The question is at which thickness of a hydrogen-capped film with (110) faces the ionisation energy of C (diamond) reaches 3.474 eV, within 0.030 eV. Calculations with PBEsol in GPAW are used to answer it. No settings other than 5, 10.1, 15.1 and 20.1 Å could be computed in this series.

The first run, at 15.1 Å, gave 2.971 eV.

As the value is too low and the direction is not yet known, a second point was calculated at 20.1 Å. The result was 2.939 eV.

That step increased the distance to the target. The search was therefore continued on the other side, at 10.1 Å, giving 3.059 eV.

The last step went in the right direction but not far enough. The next run, at 5 Å, gave 3.481 eV.

The result agrees with the target of 3.474 eV within the tolerance, so no further runs are needed. The search took four runs.